**Finding the shear strain between [1-100] and [0001] that gives MnS (NiAs type) the wanted mean nearest-neighbour distance**

This search looks for the shear strain between [1-100] and [0001] that gives MnS (NiAs type) a mean nearest-neighbour distance of 2.528 Å, within 0.002 Å. All runs use SevenNet-l3i5 in SevenNet 0.13.0. Runs can only be done at the following settings: 0, +1.12, +2.25 and +3.38 %.

The first run, at 0 %, gives 2.562 Å. With the first run at one end of the range and its value too high, the remaining choices all lie on one side. Running +1.12 % gives 2.551 Å. The last two runs, joined by a straight line, point to about +3.5 %. So we take +3.38 %, the closest available setting, which gives 2.528 Å. This falls inside the tolerance, so the search is finished.